## A target transverse speed of sound among crystals of space group P2_1/c

Which of 14 crystals of space group P2_1/c has a transverse speed of sound of 4.492 km/s, within 0.090 km/s? We calculate the transverse speed of sound for one candidate at a time, with PET-OMat-S in UPET.

For each candidate, earlier calculations provide the volume per atom. We list these values below.

| candidate | volume per atom (Å³) |
|---|---|
| MgNiTe4 | 25.9 |
| Al2AuPt | 16.8 |
| CoAgAs4 | 18.0 |
| Pd2SiGe | 15.9 |
| ZrO2 | 12.0 |
| NiPtAs4 | 17.4 |
| CrCoTe4 | 22.2 |
| RuOsP4 | 14.9 |
| Mn2AsP | 13.1 |
| TiNbS4 | 19.7 |
| MgAs4 | 24.1 |
| SrSnS2 | 27.5 |
| VO2 | 9.7 |
| SrVAs2 | 27.4 |

For crystals of space group P2_1/c, earlier results link the two properties: when the volume per atom is larger, the transverse speed of sound is mostly lower. We choose candidates with this in mind.

1. The search begins with MgAs4, at a transverse speed of sound of 2.405 km/s.
2. Too low. Mn2AsP has a smaller volume per atom, 13.1 Å³. Its result is 3.723 km/s.
3. The result lies below the target. The next candidate needs a smaller volume per atom. We take VO2 (9.7 Å³) and get 4.540 km/s.

This crystal meets the target. No further calculation is needed.